### Tuning the volume per atom of Ge3Sn (P3m1) by share of Ge replaced by Si

Target: a volume per atom of 24.92 Å³ for Ge3Sn (P3m1), within 0.10 Å³. Calculations with PBEsol in GPAW search over share of Ge replaced by Si. Available settings for runs: 0, 33.3, 55.6, 88.9 and 100 %, and none in between.

A first calculation at 0 % yields 25.69 Å³. The first run used the extreme setting and gave a value that is too high, so only settings on one side remain. The next is 55.6 %, which gives 24.38 Å³. A linear estimate from the last two runs puts the target near 33 %. The closest setting, 33.3 %, yields 24.88 Å³. This is within tolerance of the target, 24.92 Å³, and the search ends after three runs.